The task is to find, among 14 crystals of space group I4/mmm, a crystal whose band gap is 0.87 eV to within 0.09 eV. Each candidate is calculated separately using SIESTA with vdW-DF-cx.

Before choosing, I collected the mean nearest-neighbour distance of each candidate from earlier calculations, as shown in the following table.

```
candidate     mean nearest-neighbour distance (Å)
CoCu2                                       2.466
K2MgF4                                      2.199
YNi2Ge2                                     2.495
Ba3SeO2                                     2.712
TiAl3                                       2.717
Ba2SnO4                                     2.245
HgBi3                                       3.352
MgAg6                                       2.864
Sr2ZnCu2S2O2                                2.318
BaO2                                        1.897
Li3SbO4                                     2.049
BaCu2S2                                     2.566
Mg3Cd2O5                                    2.182
K2PdF4                                      2.260
```

I used a trend from earlier results for crystals of space group I4/mmm. Those with a larger mean nearest-neighbour distance mostly have a smaller band gap.

The first candidate is CoCu2, with a band gap of 0.00 eV.

Since the result is too low, I moved to K2PdF4, whose mean nearest-neighbour distance is smaller at 2.260 Å. The result is 0.00 eV.

The value is below the target. I therefore chose Li3SbO4, with its smaller mean nearest-neighbour distance of 2.049 Å, and got 1.43 eV.

A straight line through the last two results puts the target at a mean nearest-neighbour distance of about 2.132 Å. Of the remaining candidates, Mg3Cd2O5 comes nearest (2.182 Å), and it gives 0.86 eV.

This crystal meets the target of 0.87 eV, and I stopped the search here.